The strain along [010] under uniaxial stress giving a transverse strain of 0.900 % ± 0.090 % for ZrWMoO8 (Cm) is sought. Runs are made with PBEsol in VASP 6.6.1. No settings other than -1.5, -0.75, +0.75 and +1.5 % can be run.

Starting at +1.5 %, a value of -0.949 % is found. Result so far: too low. It is known that a crystal that is stretched in one direction usually shrinks across it. Accordingly, +0.75 % was run next and gave -0.482 %. The last two runs, joined by a straight line, put the target near -1.47 %. At -1.5 %, the nearest available setting, 0.843 % is obtained. The value is within the tolerance, and the search was stopped here, after three runs.